For In6SbAs4P (Cm), the question is which share of In replaced by Al gives a shear modulus of 22.2 GPa within 0.7 GPa. It is answered with SevenNet-0 calculations, run in SevenNet. The choice is limited to 0, 33.3, 50, 83.3 and 100 %, since these are the only settings at which runs can be made.

The first run, at 83.3 %, gives 26.5 GPa. With the result too high and only one point so far, a second run at 50 % is needed. It yields 22.3 GPa. Since this falls within the tolerance, the search is complete after two runs.